It was to be found which of 11 crystals that contain oxygen reaches a minimum direct gap of 3.53 eV, within 0.10 eV. For this, the candidates were calculated one at a time with PBE, using CP2K. Listed below is the formation energy of each candidate, taken from earlier calculations.

| candidate | formation energy (eV/atom) |
|---|---|
| NaTaO3 (P4/mbm) | -2.731 |
| Lu2MgO4 (I4/mmm) | -2.920 |
| SiGe3O8 (R-3) | -1.514 |
| CsLaHf2O6 (P4/mmm) | -3.233 |
| La2YAl3O9 (Cmmm) | -3.213 |
| La2TiPbO6 (I4/m) | -2.606 |
| TaAlO4 (I4_1/a) | -2.880 |
| ScNbSn2O6 (P4/mmm) | -2.126 |
| Sc2ZrGeO7 (Cmc2_1) | -2.761 |
| ZnHgSn2O6 (R3) | -1.115 |
| Sr2I2O (Cmmm) | -2.011 |

Among crystals that contain oxygen, earlier results indicate that the minimum direct gap is mostly smaller where the formation energy is higher. This served as a guide in the search.

The first candidate taken was La2TiPbO6, and its minimum direct gap came out as 1.73 eV. Too low a result was obtained, and the next candidate, La2YAl3O9, was picked for its lower formation energy of -3.213 eV/atom. Its result is 3.41 eV. Too low, so the search moved to a lower formation energy, choosing CsLaHf2O6 at -3.233 eV/atom. It gave 3.45 eV. The target of 3.53 eV is met within the tolerance, so this crystal is the one that was sought.